For ZnCdH2F2 (Cmmm), I need the pressure that brings the band gap to 0.36 eV, within 0.03 eV. The runs use PBE in VASP. I relaxed all crystal structures with PBEsol before these calculations. Only 0, 5, 10 and 15 GPa can be computed, so I stay with those.

I start at 10 GPa. It gives 0.52 eV. Too high, direction unknown. I try 15 GPa and get 0.37 eV. That is within the tolerance, so I stop here.